# Which of the aluminium vacancies in crystals that contain phosphorus has the wanted defect formation energy?

Among 10 aluminium vacancies in crystals that contain phosphorus, one with a defect formation energy of 4.885 eV, within 0.100 eV, is wanted. The calculations are done with PBE in VASP, candidate by candidate.

Earlier calculations give the maximum shift of a host atom for every candidate, as shown in the following table.

| candidate | crystal structure | defect | max. shift of a host atom (Å) |
|---|---|---|---|
| Al4GaP5 | I-4 | Al vacancy, cell of 29 atoms | 0.0 |
| Al3GaSbAs2P | Amm2 | Al vacancy (next to 2 As, 1 P and 1 Sb), cell of 31 atoms | 0.8 |
| GaAlP2 | P3m1 | Al vacancy, cell of 35 atoms | 0.1 |
| AlGa3AsP3 | R3m | Al vacancy, cell of 31 atoms | 0.3 |
| AlGa2Sb2P | P3m1 | Al vacancy, cell of 23 atoms | 0.3 |
| AlGa3As3P | Amm2 | Al vacancy, cell of 31 atoms | 0.3 |
| Al3Ga3AsP5 | Cm | Al vacancy (next to 1 As and 3 P), cell of 23 atoms | 0.3 |
| Al2Ga3InP6 | Pm | Al vacancy (site 1 of 2), cell of 23 atoms | 0.9 |
| Al5GaAs5P | P3m1 | Al vacancy (site 5 of 5), cell of 35 atoms | 1.6 |
| AlGaPN | P3m1 | Al vacancy (next to 3 N), cell of 35 atoms | 0.8 |

Among aluminium vacancies in crystals that contain phosphorus, earlier results suggest that the defect formation energy is mostly lower when the maximum shift of a host atom is larger. The search makes use of this trend.

We begin with the Al vacancy in Al3Ga3AsP5. Its defect formation energy comes out as 4.412 eV. Too low. The next choice is the Al vacancy in GaAlP2, with a smaller maximum shift of a host atom of 0.1 Å, and it yields 4.872 eV. This crystal is the one we were looking for, so the search ends after two runs.